We looked for a crystal with a Debye temperature of 318 K, within 20 K, among 15 crystals of space group P-3m1. Each candidate was calculated in turn with MACE-MPA-0 in MACE.

Earlier calculations had already given the mean nearest-neighbour distance for every candidate. These values are collected below.

```
candidate  mean nearest-neighbour distance (Å)
ZrTaN2                                   2.241
Ge3SeS2                                  2.747
Gd2O3                                    2.322
SrSi2Ge2                                 2.605
Sr2CaSe3                                 3.079
LuY2N3                                   2.422
Ti3Be2Ga                                 2.563
YGa2InO6                                 2.012
CrPtSb2                                  2.773
VMnP2                                    2.323
ZrNb2CN2                                 2.246
Na3Bi2PS6                                2.792
Ga3Ag2                                   2.687
Pt3SnTe8                                 2.753
Hf4Cr2BN                                 2.429
```

Earlier results for crystals of space group P-3m1 had shown that those with a larger mean nearest-neighbour distance mostly had a lower Debye temperature, and this guided the choice.

1. Starting with Na3Bi2PS6, the calculation gave 286 K.
2. The value lay below the target. The next candidate therefore had a smaller mean nearest-neighbour distance: Ge3SeS2, with 2.747 Å, which gave 314 K.

With this, the crystal in question had been found, and the search concluded.